# Pressure needed for a given volume per atom in GaInO3 (I4/mcm)

The aim is to find the pressure at which GaInO3 (I4/mcm) has a volume per atom of 10.781 Å³, within 0.030 Å³. Method: PET-OMat-S in UPET 0.3.1. Runs are possible only at the following settings: 0, 2.5, 5 and 7.5 GPa.

First run: 0 GPa, result 11.304 Å³. So far the result is too high. Because pressure lowers the volume per atom, the search moves to 5 GPa, which gives 10.922 Å³. A linear estimate from the last two runs puts the target near 6.8 GPa. The closest setting, 7.5 GPa, gives 10.761 Å³. This is within the tolerance of the target, so the search ends.

For reference, the runs above are listed here in the order they were done.

\begin{tabular}{lr}
\hline
pressure (GPa) & volume per atom (Å³) \\
\hline
0 & 11.304 \\
5 & 10.922 \\
7.5 & 10.761 \\
\hline
\end{tabular}